Using PBEsol in the unnamed plane-wave code, candidates from 8 crystals that contain platinum are calculated in turn to find a density of 12.1 g/cm³, within 0.3 g/cm³.

Each candidate is listed with its mean atomic mass, which is already known.

```
candidate      structure  mean atomic mass (u)
Pt3Ru2              R-3m                   157
Pt2WMo            P4/mmm                   167
Fe6AuPt           P4/mmm                    91
CrCoPt2O4            P-1                    71
Fe12PdPt3         I4/mmm                    85
CaPt2        cubic Laves                   143
Co2Ni2PdPt          P3m1                    89
PtIrSi      half-Heusler                   138
```

Earlier results for crystals that contain platinum show that those with a higher mean atomic mass mostly have a higher density. This guides the choice.

CaPt2 is calculated first and gives 13.0 g/cm³. That is too high, so the next candidate should have a lower mean atomic mass: PtIrSi, with 138 u, which gives 15.5 g/cm³. The result for PtIrSi moved away from the target, against the rule of thumb, so the mean atomic mass is not all that counts. The search goes on. Since the value is too high, Co2Ni2PdPt is tried next for its lower mean atomic mass of 89 u. It gives 12.2 g/cm³. The search ends here, with this crystal as the answer.